We searched among 13 crystals of space group I4/mmm for one with a Young's modulus of 272 GPa, within 10 GPa, calculating the Young's modulus of one candidate at a time with PET-OMat-S in UPET. The mean nearest-neighbour distance of each candidate was already known from earlier calculations and is listed below.

| candidate | mean nearest-neighbour distance (Å) |
|---|---|
| ZrBe12 | 2.18 |
| Al2Fe | 2.48 |
| FePd4Pt3 | 2.77 |
| Ni2Cu2Ru | 2.50 |
| Fe3Co2 | 2.46 |
| Rb5Cd2As3 | 3.33 |
| Zr2Nb3N5 | 2.23 |
| Cs5Cd2As3 | 3.42 |
| Na | 3.63 |
| K5Cd2As3 | 3.22 |
| Co5Ni4 | 2.46 |
| CoCu3 | 2.53 |
| TiAgGe | 2.60 |

The choice was guided by earlier results for crystals of space group I4/mmm: among them, a larger mean nearest-neighbour distance mostly came with a lower Young's modulus. Starting with Al2Fe, we found a Young's modulus of 236 GPa. Since the value was below the target, the search moved to a smaller mean nearest-neighbour distance with ZrBe12, at 2.18 Å, which gave 275 GPa. This crystal met the target within the tolerance, and the search ended after two runs.